Locating the biaxial strain in its plane at which Sn2TeSe (single layer) attains a given mean nearest-neighbour distance

At which biaxial strain in its plane does the mean nearest-neighbour distance of Sn2TeSe (single layer) come to 2.8495 Å, to within 0.0009 Å? This question is addressed through PET-OMat-S calculations carried out in UPET 0.3.1. The available settings are limited to -2.4, -1.2, 0, +1.2 and +2.4 %, and calculations at intermediate values are not possible.

The initial run was made at +2.4 % and produced 2.8477 Å. The starting setting was the most extreme one available. Its value fell short of the target. Settings on the far side do not exist, so the search moved the other way. With 0 %, the value is 2.8567 Å.

Since the target falls between the values obtained at 0 % and +2.4 %, an intermediate setting, +1.2 %, was chosen next. The result was 2.8522 Å. Between the neighbouring settings +1.2 % and +2.4 % the result passes the target of 2.8495 Å, yet neither setting lies within the tolerance. The nearest result is that of +2.4 %, namely 2.8477 Å. Interpolating linearly, the target would be reached at roughly +1.9 %.